This entry records a search for the biaxial strain in the (001) plane at which MoSi2 (I4/mmm) attains a strain normal to the plane of −0.6 % to within 0.1 %, using PBE in SIESTA 5.4.2. Calculations for this entry are available only at -2, -1, +1 and +2 %.

The opening run is made at −2 % and comes out at 0.7 %. Given that a crystal that is stretched in a plane usually gets thinner across it, a result that is too high calls for a move toward −1 %. The run there gives 0.4 %.

A linear estimate from the last two results puts the target near +2.3 %, so the next run is at +2 %, the closest setting available, and gives −0.7 %. With this the result falls inside the tolerance, so no further runs are needed.